**The mean nearest-neighbour distance of BAs (zinc blende) as a function of biaxial strain in the (110) plane**

The task is to find the biaxial strain in the (110) plane at which BAs (zinc blende) has a mean nearest-neighbour distance of 2.0867 Å, to within 0.0020 Å. The calculations use r2SCAN in GPAW. The choice of settings is limited to -1.2, 0, +1.2 and +2.4 %.

A first run at 0 % returns 2.0719 Å. It is known that stretching a crystal usually moves its atoms apart. The value so far is too low, so the next run uses +1.2 %, with a result of 2.0793 Å. A straight line through the last two runs reaches the target at about +2.4 %. The nearest available setting is +2.4 %, which gives 2.0866 Å. The result lies within the tolerance, and the target of 2.0867 Å is met after three runs.